At what strain along [11-20] under uniaxial stress does the transverse strain of SiC (NiAs type) reach 0.24 %, within 0.02 %? Calculations with LDA in SIESTA 5.4.2 answer the question. The calculations could be run only at -2, -1, +1 and +2 %.

At +1 %, the first calculation yields -0.11 %. The value stands too low at this point. Because a crystal that is stretched in one direction usually shrinks across it, the right move is clear. The search goes to -2 %. There it finds 0.23 %. That is within the tolerance, so the search ends here.